**Step by step: screening bismuth-doped crystals that contain tin for their substitution energy**

Our question: among 13 bismuth-doped crystals that contain tin, which one has a substitution energy of −0.848 eV, to within 0.100 eV? Each candidate is calculated separately with r2SCAN in the unnamed code. From earlier calculations, we already know the change in volume per atom of each candidate. They are listed here.

```
candidate   crystal structure                      defect  change in volume (%)
SrSnB2O6                  R-3  Bi-doped, cell of 40 atoms                  2.62
Si2GeSnC2               I-4m2  Bi-doped, cell of 30 atoms                  2.41
Si2Ge2SnC                  Cm  Bi-doped, cell of 36 atoms                  0.74
CdCu2SnSe4              I-42m  Bi-doped, cell of 32 atoms                  1.32
K2GeSnSb2                P3m1  Bi-doped, cell of 48 atoms                  0.87
IrSn2                fluorite  Bi-doped, cell of 24 atoms                  1.41
Si5Ge6Sn                 P3m1  Bi-doped, cell of 48 atoms                  0.68
Na3Sn                  I4/mmm  Bi-doped, cell of 32 atoms                  0.24
Ge2SnO6                  C2/c  Bi-doped, cell of 36 atoms                  1.79
Cu2HgSnTe4              I-42m  Bi-doped, cell of 32 atoms                  2.30
RhSn2                  I4/mcm  Bi-doped, cell of 24 atoms                  1.12
MoSiSn                 P3_212  Bi-doped, cell of 27 atoms                  1.55
Si2Ge3Sn                 P3m1  Bi-doped, cell of 24 atoms                  1.46
```

Among bismuth-doped crystals that contain tin, earlier results show that the substitution energy is mostly higher when the change in volume per atom is larger. This guides our choice of candidate.

1. Our first calculation is for Bi-doped Ge2SnO6, with a result of 2.824 eV.
2. To bring the value down toward the target, we try Bi-doped Na3Sn, with a smaller change in volume per atom of 0.24 %. The result is −0.912 eV.

We are now close enough to the target of −0.848 eV, and this crystal is the one we wanted.